The question is which of 14 films that contain gallium has an ionisation energy of 6.85 eV, within 0.10 eV. Candidates were calculated one after another with PBEsol using the unnamed plane-wave code. The band gap of each candidate, as known from earlier calculations, is listed in the following table.

\begin{tabular}{lrrr}
\hline
candidate & crystal structure & film & band gap (eV) \\
\hline
Ga3InSbAs3(010) & Cm & 10.4 Å & 0.621 \\
Ga2In2BiP3(010) & Cm & 10.2 Å & 0.627 \\
AlGaIn2Sb4(11-20) & P3m1 & 8.9 Å & 0.980 \\
Ga3In3Sb2As4(010) & Cm & 12.8 Å & 0.505 \\
AlGaAsN(11-20) & P3m1 & 5.3 Å & 0.833 \\
GaCl2(001) & Pnna & 4.7 Å & 3.999 \\
GaInS2(100) & Pmn2\_1 & 5.7 Å & 0.803 \\
GdGa2InO6(100) & – & 13 Å, Gd at the surface & 1.646 \\
Ga2BSbAs2(11-20) & P3m1 & 3.9 Å & 1.225 \\
NbGaO4(100) & I-4m2 & 7.6 Å & 2.980 \\
GaInO3(001) & C2/m & 5.9 Å & 0.782 \\
Ga5Sb3As2(100) & – & 8 Å, As at the surface & 0.702 \\
AlGaO3(010) & Cc & 11.2 Å & 3.032 \\
TaGaO4(001) & P2/c & 12.4 Å & 2.956 \\
\hline
\end{tabular}

Earlier results for films that contain gallium show that those with a larger band gap mostly have a higher ionisation energy. This relation was used to guide the choice of candidates. First, AlGaO3(010) was calculated, yielding an ionisation energy of 7.16 eV. Too high a result led to the choice of a crystal with a smaller band gap, namely TaGaO4(001) (2.956 eV), which yielded 6.91 eV. Since the result corresponds to the target of 6.85 eV, this crystal was taken as the one sought.